## Candidates among point defects in crystals that contain gallium for a wanted substitution energy

The question was which of these 11 point defects in crystals that contain gallium has a substitution energy of 5.06 eV, give or take 0.20 eV. I ran the candidates one by one with r2SCAN in the unnamed code. From earlier calculations, the candidates have the following distances to the site's neighbours.

\begin{tabular}{lrrr}
\hline
candidate & crystal structure & defect & mean distance to neighbours (Å) \\
\hline
Ga4CdO7 & C2/c & Hg-doped, cell of 24 atoms & 2.19 \\
Zn2GaAgSe4 & I-42m & P-doped, cell of 32 atoms & 2.35 \\
Ga4SbAsP2 & Amm2 & Si-doped, cell of 32 atoms & 2.42 \\
Ga4Sb2AsP & Pm & Se-doped, cell of 32 atoms & 2.59 \\
GaMo2C & P6\_3/mmc & Si-doped, cell of 32 atoms & 2.86 \\
GaIn4Sb3As2 & Cm & Al-doped, cell of 30 atoms & 2.63 \\
Ti2Ga & P6\_3/mmc & Ge-doped, cell of 36 atoms & 2.80 \\
Al2GaInN4 & P-42m & Zn-doped, +1\% biaxial strain in the (001) plane, cell of 32 atoms & 2.05 \\
Mg2Al3GaO8 & R-3m & Co-doped, cell of 28 atoms & 1.94 \\
Ga3InAs4 & Amm2 & Hg-doped, cell of 32 atoms & 2.58 \\
Ga5Pd & I4/mcm & Si-doped, cell of 24 atoms & 2.43 \\
\hline
\end{tabular}

Earlier results help here. For point defects in crystals that contain gallium, those with a larger distance to the site's neighbours mostly show a lower substitution energy. So the distance to the site's neighbours guides the search. The first run was for Se-doped Ga4Sb2AsP. It gave a substitution energy of 0.42 eV. Too low. Next was Co-doped Mg2Al3GaO8, with a smaller distance to the site's neighbours of 1.94 Å. The result was 4.94 eV. That matches 5.06 eV within the tolerance. This is the one. It took two runs.